The objective was a mean nearest-neighbour distance of 2.7204 Å (tolerance 0.0020 Å) for In2TeSe (R3m), adjusted through the biaxial strain in the (0001) plane. Runs were done in VASP with PBE+D3(BJ). No runs could be made outside the settings -4.5, -3, -1.5 and 0 %.

At 0 %, the initial run yielded 2.7559 Å. It was known that stretching a crystal usually moves its atoms apart. As the current value was too high, the search moved to -1.5 %, which gave 2.7437 Å.

A linear estimate from the last two results put the target at about -4.4 %. The run was made at -4.5 %, the closest setting, and gave 2.7213 Å. This satisfied the target value, 2.7204 Å, within the tolerance. The search was stopped after three runs.